Question: which of these 8 crystals of four elements reaches a band gap of 2.62 eV, within 0.10 eV? I answer it by calculating candidates one by one with MS2 in GPAW 26.7.0. I took the crystal structures from earlier relaxations with PBEsol.

The mean atomic mass of each candidate is already known and listed below.

| candidate | structure | mean atomic mass (u) |
|---|---|---|
| YAl2GaO6 | R32 | 31 |
| TaAg3Te2Se2 | Cmm2 | 115 |
| Hf3ZnGa3Co2 | P-6 | 103 |
| KNaLi2Te2 | Pmma | 55 |
| AlGa4InN6 | Cm | 42 |
| ZnCdHgTe3 | P3m1 | 127 |
| Zn3Sn2Te4Se | Cm | 102 |
| In2SiGeO7 | Cm | 40 |

Earlier results for crystals of four elements show that those with a higher mean atomic mass mostly have a smaller band gap. I use this to choose the next candidate.

1. My first choice is ZnCdHgTe3, which gives 0.43 eV.
2. The result is below the target. Next I try KNaLi2Te2, whose mean atomic mass is lower (55 u), and obtain 2.57 eV.

This is the crystal I was looking for, found after two runs.